For VMoSe2S2 (P-6m2), the pressure is to be found at which the lattice parameter c equals 12.02 Å within 0.03 Å. Runs are made with PBE+D3(BJ) in GPAW. The available settings are restricted to 0, 1.5, 3 and 4.5 GPa.

The first run, at 3 GPa, gives 11.86 Å. So far the value is too low. It is known that pressure usually shortens the lattice parameters, and the search is therefore moved to 1.5 GPa, where 12.02 Å results. The tolerance is met, and no further runs are needed. In all, two runs were made.